### Matching a wanted minimum direct gap among crystals that contain carbon

Which of 11 crystals that contain carbon has a minimum direct gap of 1.05 eV, within 0.20 eV? I calculated the minimum direct gap with r2SCAN in GPAW, one candidate at a time.

Before choosing, it helps to look at the volume per atom of the candidates, which earlier calculations have already supplied. The table below gathers them.

| candidate | structure | volume per atom (Å³) |
|---|---|---|
| GeC | P3m1 | 11.95 |
| Li2CO3 | C2/m | 8.89 |
| ZrC | zinc blende | 16.37 |
| K2PdC2 | P-3m1 | 23.76 |
| K2CaC2O6 | R-3m | 13.68 |
| MgAl2C2 | P-3m1 | 11.44 |
| Li2CN2 | I4/mmm | 11.77 |
| TiSiC2 | P-4m2 | 11.78 |
| MgC2 | C2/c | 12.16 |
| Al4SeC2S | I-4 | 15.88 |
| SrC2 | I4/mmm | 19.11 |

Earlier results for crystals that contain carbon show that those with a larger volume per atom mostly have a smaller minimum direct gap, and I used this to guide my choice.

The first candidate is Li2CN2, and its minimum direct gap comes out as 4.05 eV.

The result is above the target, so I picked ZrC, whose volume per atom is larger at 16.37 Å³. It gives 0.75 eV.

Fitting a straight line to the last two results suggests a volume per atom of about 15.95 Å³. The nearest remaining candidate, Al4SeC2S with 15.88 Å³, gives 1.89 eV.

The window I ended up with runs from 15.88 Å³ to 16.37 Å³. That is where the volume per atom of the crystal I wanted ought to fall, given the rule I followed and the numbers from three runs. But none of the candidates I had yet to try has a volume per atom inside it. The closest was ZrC, at 0.75 eV.